The aim is to find, among 14 crystals of space group Cmmm that contain oxygen, one with a density of 5.435 g/cm³, within 0.080 g/cm³. Candidates are calculated one after the other with rigid-ion Morse in LAMMPS 22 Jul 2025.

The mean atomic mass of every candidate is already known and is listed below.

| candidate | mean atomic mass (u) |
|---|---|
| Sr2CaTi3O9 | 33.5 |
| Ti2Sn3O10 | 40.8 |
| ZrSi3O8 | 25.3 |
| Si3SnO8 | 27.6 |
| Ba3Zr2SnO9 | 57.1 |
| SrCaTi2O6 | 31.9 |
| BaSr2Zr3O9 | 48.7 |
| SiSn3O8 | 42.7 |
| Ba2CaTi3O9 | 40.2 |
| Ba2SrSn3O9 | 57.5 |
| GeSnO4 | 42.6 |
| Ca3ZrSn2O9 | 39.5 |
| Sr3ZrSn2O9 | 49.0 |
| Ba2SrZr3O9 | 52.0 |

The choice of the next candidate follows a trend from earlier results for crystals of space group Cmmm that contain oxygen: where the mean atomic mass is higher, the density is mostly higher as well. For BaSr2Zr3O9, the first candidate, the density is 5.570 g/cm³. This is too high, so the next candidate has a lower mean atomic mass: SiSn3O8, with 42.7 u. It gives 6.450 g/cm³. Contrary to the rule of thumb, SiSn3O8 lies further from the target. Factors other than the mean atomic mass play a part. The search goes on. Since the value is above the target, the search moves to a lower mean atomic mass. SrCaTi2O6, at 31.9 u, yields 4.529 g/cm³. Linear estimate from the last two results: a mean atomic mass of about 37.0 u. The closest remaining candidate is Ca3ZrSn2O9, at 39.5 u. Result: 4.925 g/cm³. Since the value is below the target, the search moves to a higher mean atomic mass. GeSnO4, at 42.6 u, yields 6.644 g/cm³. By a linear estimate, the target corresponds to a mean atomic mass of about 40.4 u. Among the remaining crystals, Ba2CaTi3O9 at 40.2 u is closest. It gives 5.398 g/cm³. Ba2CaTi3O9 meets the target of 5.435 g/cm³ with 5.398 g/cm³, after six runs.